Finding the biaxial strain in the (010) plane at which TiSn3Se4S4 (C2/m) reaches a target volume per atom

We look for the biaxial strain in the (010) plane at which TiSn3Se4S4 (C2/m) has a volume per atom of 25.69 Å³. A difference of 0.05 Å³ is allowed. The runs use SevenNet-l3i5 in SevenNet. The available settings are 0, +1, +2 and +3 %. Runs at any other setting are not possible.

The first run, at 0 %, gives 25.37 Å³.

The last run gives a value that is too low. The next setting follows from the fact that stretching a crystal usually gives it more volume. It is +1 %, and it gives 25.71 Å³. The result lies within the tolerance of the target value. We stop.